Finding a crystal with a given elastic constant C33 among crystals of space group R-3m that contain selenium

Here is our question. Which of 12 crystals of space group R-3m that contain selenium has an elastic constant C33 of 68.3 GPa, within 2.0 GPa? We calculate the elastic constant C33 for one candidate at a time, using PET-OMat-S in UPET 0.3.1. Earlier calculations give the mean nearest-neighbour distance of each candidate. The table below lists these values.

```
candidate   mean nearest-neighbour distance (Å)
InAgSe2                                    2.84
Sn2TeSe                                    3.10
SrSnSe2                                    3.10
Ge2TeSe                                    2.89
CdPbSe2                                    2.94
Li4SeS                                     2.50
Pb5SeS4                                    3.02
Mg4SnSe3S2                                 2.73
PtSn3Se2S6                                 2.51
BeSnSe2                                    2.65
Pb2TeSe                                    3.16
LaTlSe2                                    3.12
```

Earlier work on crystals of space group R-3m that contain selenium gives us a hint. If the mean nearest-neighbour distance is larger, the elastic constant C33 is mostly lower. We follow this hint when choosing. Let us begin with Ge2TeSe. Its elastic constant C33 is 78.1 GPa. The result is above what we want. We turn to CdPbSe2, which has a larger mean nearest-neighbour distance of 2.94 Å. Its calculation gives 82.0 GPa. The result for CdPbSe2 is a surprise. It lies further from the target, although the mean nearest-neighbour distance suggested otherwise. The mean nearest-neighbour distance is not the only factor. The search continues. Since that is too high, we pick a crystal with a larger mean nearest-neighbour distance, namely Sn2TeSe at 3.10 Å. It gives 51.0 GPa. A linear estimate from the last two results places the target near a mean nearest-neighbour distance of 3.01 Å. The closest remaining candidate is Pb5SeS4, at 3.02 Å, giving 68.9 GPa. This crystal is the one we wanted. The search ends after four runs.